Task: find the biaxial strain in the (100) plane at which the band gap of KLaZr2O6 (I-42m) reaches 3.415 eV, within 0.010 eV. Each trial is a PBE calculation in CP2K 2026.2. Structures were not relaxed with the method used here but earlier, with PBEsol. You may choose from 0, +1.5, +3 and +4.5 %, and no other settings are possible.

A first calculation at 0 % yields 3.670 eV. Since the starting setting was an extreme one and its result came out too high, the search can only move in one direction. Trying +3 % gives 3.528 eV. Taking a straight line through the last two points, the target falls at about +5.4 %. Running at the nearest setting, +4.5 %, gives 3.420 eV. This result lies within the tolerance, and the search ends here.